The aim was to find the strain along [11-20] under uniaxial stress for which ScGaN2 (R-3m) has a uniaxial stress of 2.00 GPa, to a tolerance of 0.60 GPa. Calculations were carried out with SevenNet-l3i5 in SevenNet. Runs are available at -3, -1.5, +1.5 and +3 % and at no other settings.

The first run was performed at -3 % and gave -7.73 GPa.
The next setting, +1.5 %, was selected on physical grounds: the value so far was too low, and more stretching needs more tensile stress. This run gave 2.35 GPa.
With this value inside the tolerance, the search was concluded.
By interpolation, the precise value of 2.00 GPa corresponds to about +1.34 %.